## Finding a crystal with a given work function among films that contain silicon

Here we search for a work function of 3.72 eV, within 0.07 eV, among 15 films that contain silicon. Candidates are calculated one at a time with LDA in Quantum ESPRESSO 7.5. Earlier calculations give the mean nearest-neighbour distance of each candidate, listed in the table below.

| candidate | crystal structure | film | mean nearest-neighbour distance (Å) |
|---|---|---|---|
| ZrTiSi4(010) | Pmmn | 5.4 Å | 2.481 |
| Ta2Si(101) | I4/mcm | 7.7 Å | 2.547 |
| CoNiSi4(11-20) | R-3m | 7.5 Å | 2.278 |
| SiC(11-20) | R-3m | 7.7 Å | 1.669 |
| Y2Ni2SiTe(11-20) | R3m | 6.4 Å | 2.465 |
| MnFe2Si(110) | Heusler | 7.7 Å | 2.316 |
| Zr2Ti3Si5(010) | – | 10 Å, Zr at the surface | 2.612 |
| Ba3Sr2Si10(11-20) | – | 10 Å, Sr at the surface | 2.699 |
| Pt2SiGe(100) | Pmn2_1 | 5.4 Å | 2.389 |
| BaSi2(11-20) | – | 10 Å, Ba at the surface | 2.700 |
| TiSi2(001) | Cmcm | 5.3 Å | 2.454 |
| TiSi(100) | Pnma | 9.6 Å | 2.422 |
| Ba3Sc2Si10(11-20) | – | 10 Å, Sc at the surface | 2.658 |
| VSi2(001) | Fddd | 10.4 Å | 2.428 |
| LaSi(001) | Pnma | 8.9 Å | 2.743 |

Earlier results tell us something useful here: among films that contain silicon, the work function is mostly smaller when the mean nearest-neighbour distance is larger. The choice of candidates follows this trend.

Our first run is for SiC(11-20), which gives 5.07 eV. Too high. Next is CoNiSi4(11-20), whose mean nearest-neighbour distance is larger, at 2.278 Å. Its result is 5.21 eV. Unexpectedly, CoNiSi4(11-20) lands further from the target than before. The mean nearest-neighbour distance alone does not decide the result. We keep searching. Since we are above the target, we move to a larger mean nearest-neighbour distance and try LaSi(001), with a mean nearest-neighbour distance of 2.743 Å. This gives 3.49 eV. Fitting a straight line through the last two results, the target lies near a mean nearest-neighbour distance of 2.681 Å. So we try Ba3Sr2Si10(11-20), with a mean nearest-neighbour distance of 2.699 Å, and obtain 3.74 eV. That is close enough to the target of 3.72 eV, so the search ends with this crystal after four runs.